This section asks which pressure gives ZrTi2VSi4 (Pmmm) a lattice parameter c of 7.4477 Å, within 0.0040 Å, and answers it with LDA calculations in the unnamed code. Calculations can be done at 0, 3, 6 and 12 GPa and at no other setting.

A first calculation at 6 GPa yields 7.4905 Å.

It is known that pressure usually shortens the lattice parameters. With the current value too high, the search continues at 12 GPa, which yields 7.4484 Å.

This is within the tolerance, and the search ends.